# Finding the strain along [100] under uniaxial stress at which KNbO3 (Amm2) reaches a target band gap

The band gap of KNbO3 (Amm2) is to be brought to 4.103 eV, within 0.020 eV. The required strain along [100] under uniaxial stress is found by runs with HSE06@PBE, done in GPAW 26.7.0. A separate method, PBE, was used earlier to relax the structures. Only the settings -2, -1, 0, +1 and +2 % are available for runs.

The search is started at 0 %. The result is 4.022 eV. This is too low. From one run, the direction is not known. So a second run is made at -1 %. It gives 4.113 eV. The tolerance is met, so no further runs are needed. For exactly 4.103 eV, about -0.89 % would be needed. This is found by interpolation between the runs.